Calculations with PBEsol (GPAW) were run on one candidate after the other to find which of 8 films that contain tellurium has an electron affinity of 3.84 eV, with a tolerance of 0.04 eV. All crystal structures were relaxed beforehand with r2SCAN.

From earlier calculations, the band gap is already known for every candidate. These values are collected below.

```
candidate        crystal structure                    film  band gap (eV)
Cd3TeSe2(10-10)             P6_3mc                   7.6 Å           1.13
Cd4TeSeS2(010)                  Cm                  10.7 Å           1.36
MgCd2Te2Se(010)                 Cm                  11.2 Å           1.63
Cd2TeSe(100)                P4/nmm                   4.2 Å           0.73
Mg2TeSe(11-20)                   –  8 Å, Te at the surface           2.66
Cd3TeSeS(100)                 Imm2                   4.4 Å           1.81
ZnTe(110)              zinc blende                   4.4 Å           2.47
Mg5Te3Se2(100)                C2/m                  13.7 Å           1.15
```

Among films that contain tellurium, a larger band gap has mostly gone with a smaller electron affinity in earlier results, and the choice of candidates follows this trend.

The search opens with Cd3TeSeS(100), whose electron affinity comes out at 3.59 eV. Since the value falls short, a candidate with a smaller band gap comes next. That is Cd4TeSeS2(010) (1.36 eV), which gives 4.31 eV. A straight line through the last two results puts the target at a band gap of about 1.65 eV. Of the remaining candidates, MgCd2Te2Se(010) comes nearest (1.63 eV) and gives 3.99 eV. Based on the results so far and the rule guiding the search, the sought crystal should have a band gap between 1.63 eV and 1.81 eV. None of the untried candidates falls in this interval, so the search ended without a match after three runs. The closest result was that of MgCd2Te2Se(010), at 3.99 eV.